**A crystal with a set formation energy among crystals of space group C2/m**

Looking among 12 crystals of space group C2/m for a formation energy of -0.471 eV/atom within 0.100 eV/atom. Formation energy is calculated for one candidate at a time, with PBEsol in ABINIT.

The candidates, with mean atomic mass as already known:

| candidate | mean atomic mass (u) |
|---|---|
| Ga2Si2O7 | 28 |
| LiNbS3 | 39 |
| AlGaInN3 | 42 |
| BiSbSe3 | 114 |
| YAlInN3 | 45 |
| Ag5BrCl4 | 76 |
| Li3Co2AuO6 | 36 |
| GaInO3 | 47 |
| HfTiGe2O8 | 42 |
| Sc2GaInN4 | 41 |
| BiSbTe3 | 143 |
| BiSbS3 | 85 |

Earlier results for crystals of space group C2/m show that those with a higher mean atomic mass mostly have a higher formation energy. This guides the choice.

First candidate: Ga2Si2O7, formation energy -2.390 eV/atom. The result is too low, so BiSbSe3 follows, its mean atomic mass higher at 114 u. Result -0.003 eV/atom. Linear estimate from the last two results: mean atomic mass about 97 u. Closest remaining is BiSbS3, at 85 u, giving 0.126 eV/atom. The result for BiSbS3 goes the wrong way. Mean atomic mass does not decide everything. Search goes on. To bring the result down, GaInO3 was tried, having a lower mean atomic mass of 47 u. It gives -1.684 eV/atom. The last two results, joined by a straight line, reach the target at a mean atomic mass of approximately 72 u. The next candidate is therefore Ag5BrCl4 (76 u), giving -0.419 eV/atom. That meets the target. The search ends with this crystal after five runs.